The question here is which of 10 films that contain aluminium has an electron affinity of 4.330 eV, within 0.060 eV, where the electron affinity is calculated with PBEsol in GPAW 26.7.0 one candidate at a time. Below is the band gap of every candidate as obtained in earlier calculations.

```
candidate,crystal structure,film,band gap (eV)
AlAgSeS(010),Cc,4.1 Å,2.529
AlCuO2(100),Pna2_1,5.2 Å,0.919
AlGa4SbAs4(010),Cm,4.1 Å,1.502
Na3AlP2(001),Ibam,6.7 Å,0.947
YAlO3(11-20),R-3c,10.5 Å,4.120
Al4SbAs2P(010),Cm,8.1 Å,0.972
AlAs(110),zinc blende,14.2 Å,0.739
AlGaInAs3(110),C222_1,16.5 Å,0.368
AlInP2(110),I-42d,8.0 Å,1.393
GaAlAs2(110),I-42d,10.0 Å,0.680
```

For films that contain aluminium, earlier results suggest that the band gap and the electron affinity mostly move in opposite directions, so those with a larger band gap tend to have a smaller electron affinity. This guides the choice.

A first calculation for YAlO3(11-20) gives an electron affinity of 2.468 eV. Below target. The next choice is Al4SbAs2P(010), with a smaller band gap of 0.972 eV. Its result is 4.350 eV. With this result the search is complete, as this crystal is the one we set out to find.